**Progress report: searching crystals of two elements for a given minimum optical phonon frequency**

I have 9 crystals of two elements to choose from, and I want one with a minimum optical phonon frequency of 89 cm⁻¹ within 3 cm⁻¹. I compute the minimum optical phonon frequency for one candidate at a time, with PET-OMat-S in UPET. Here are the known values of the bulk modulus for the candidates, taken from earlier calculations.

| candidate | structure | bulk modulus (GPa) |
|---|---|---|
| HgS | P6_3mc | 47.8 |
| Pd3Ir2 | Immm | 220.0 |
| Ni2Pd | P-3m1 | 186.8 |
| LiTa3 | Pm-3n | 132.4 |
| Nb6W | Fmmm | 182.2 |
| Ta8Cr | I4/mmm | 191.8 |
| CdSb2 | Pna2_1 | 30.1 |
| Ta2In3 | P4/m | 104.4 |
| Fe2Ni | antifluorite | 121.1 |

I used a trend from earlier results for crystals of two elements. Those with a higher bulk modulus mostly also have a higher minimum optical phonon frequency.

I started with Nb6W. Its minimum optical phonon frequency comes out as 30 cm⁻¹.

The value is too low. So the next pick is Pd3Ir2, whose bulk modulus is higher, at 220.0 GPa. It gives 87 cm⁻¹.

This is the crystal I was looking for, so the search ends after two runs.